## A search over crystals of space group Pm that contain carbon for a given lattice parameter a

The question here is which of 8 crystals of space group Pm that contain carbon has a lattice parameter a of 5.7570 Å, within 0.0500 Å. The lattice parameter a is calculated with GFN1-xTB in tblite 0.8.0, one candidate at a time. Below, each candidate is listed with its mean atomic mass, which was known beforehand.

```
candidate   mean atomic mass (u)
Si3Ge2PbC2                    58
Ge6SnC                        71
SiC                           20
Si6GeC5                       25
HfSi5C6                       33
SiGe10Sn4C                    78
Si6SnC                        37
Si8Ge7C                       47
```

What helps here is that, for crystals of space group Pm that contain carbon, earlier results show a higher mean atomic mass mostly going with a larger lattice parameter a. I picked candidates on that basis. First came Si6SnC. Its lattice parameter a came out at 6.2975 Å. The value is too high, so the next choice was SiC, whose mean atomic mass is lower at 20 u. It came out at 5.5037 Å. From the two latest results, a straight line suggests a mean atomic mass of roughly 25 u. Among the remaining candidates, Si6GeC5 is closest with 25 u. Its result was 5.7899 Å. Since that is close enough to 5.7570 Å, this crystal is the one the search was meant to find, and the search ends after three runs.